Screening crystals that contain niobium for a target formation energy

The task is to find which of 11 crystals that contain niobium has a formation energy of -2.422 eV/atom, within 0.080 eV/atom. The formation energy is calculated for one candidate at a time with SevenNet-0 in SevenNet.

Each candidate's mean atomic mass is available in advance and appears in the table below.

```
candidate           mean atomic mass (u)
Ta8Nb2C5 (C2/m)                      113
HfNbSi2O8 (I-4)                       38
NbMnAlCo (F-43m)                      58
Ta2NbVN4 (Amm2)                       70
NbAsO4 (Cmmm)                         39
TaNbN2 (P-6)                          75
Li2NbOsO6 (R-3)                       39
NbV2N3 (P-6)                          39
NbAg3 (Cu3Au type)                   104
ZrHfNbN3 (Imm2)                       67
NaLiNb2O6 (R32)                       31
```

The choice of candidate follows a trend from earlier results for crystals that contain niobium: where the mean atomic mass is higher, the formation energy is mostly higher as well.

1. For TaNbN2, the first candidate, the result is -0.931 eV/atom.
2. Too high. The next candidate, NaLiNb2O6, has a lower mean atomic mass of 31 u and gives -2.445 eV/atom.

The value meets the target -2.422 eV/atom within the tolerance, so this crystal is the result of the search.